Which of the 14 crystals of space group P3m1 has an elastic constant C33 of 114.28 GPa, within 10.00 GPa? We calculate the elastic constant C33 of one candidate after another with SevenNet-l3i5 in SevenNet 0.13.0. The following table gives the mean nearest-neighbour distance of every candidate, as found in earlier calculations.

```
candidate   mean nearest-neighbour distance (Å)
Ti2NbMoN4                                 2.154
In4AsP3                                   2.596
TiNbAl2Co8                                2.420
GaBAsN                                    1.774
NbWC                                      2.141
Zr3Si5C8                                  1.950
Cd6TeSe2S3                                2.622
GeSnPb2                                   2.808
HfTiCrN3                                  2.128
NbGeC2                                    2.036
ScAlN2                                    1.947
MgZn2Se3                                  2.502
Nb2GeC                                    2.145
Al6As5P                                   2.451
```

Within crystals of space group P3m1, those with a larger mean nearest-neighbour distance have in earlier results mostly shown a lower elastic constant C33, so the mean nearest-neighbour distance serves as a guide when choosing among the candidates.

The first candidate is Ti2NbMoN4, whose elastic constant C33 comes out at 614.88 GPa. Since the result is above the target, we turn to a crystal with a larger mean nearest-neighbour distance, namely GeSnPb2 (2.808 Å). It gives 73.04 GPa. The value is too low. A smaller mean nearest-neighbour distance should help, so we take Cd6TeSe2S3, whose mean nearest-neighbour distance is 2.622 Å, and obtain 75.59 GPa. Since the result is below the target, we turn to a crystal with a smaller mean nearest-neighbour distance, namely MgZn2Se3 (2.502 Å). It gives 92.46 GPa. Taking the last two results as points on a straight line places the target at a mean nearest-neighbour distance near 2.347 Å. With 2.420 Å, TiNbAl2Co8 is the nearest remaining candidate. It gives 270.74 GPa. A linear estimate based on the last two results gives a mean nearest-neighbour distance of about 2.492 Å, and Al6As5P, with 2.451 Å, is closest among the remaining candidates. Its result is 126.93 GPa. After six runs, the search stops without finding the crystal it was meant to find. The rule behind the search and the values obtained so far place the wanted mean nearest-neighbour distance between 2.451 Å and 2.502 Å, but no remaining candidate has a mean nearest-neighbour distance in that range. Of the crystals computed, Al6As5P came closest, with 126.93 GPa.